This section determines the biaxial strain in the (001) plane at which CoSi2 (fluorite) has a volume per atom of 12.89 Å³, within 0.01 Å³, using PBE in VASP 6.6.1. Calculations can only be run at -1.5, -0.75, 0, +0.75 and +1.5 %.

The search begins at 0 %, which gives 12.82 Å³. So far the value is too low. Since stretching a crystal usually gives it more volume, the next setting lies on the side that corrects this, and +1.5 % gives 12.97 Å³.

A straight line through the last two runs reaches the target at about +0.70 %. The nearest available setting is +0.75 %, which gives 12.89 Å³. This lies within the tolerance, and the search ends here.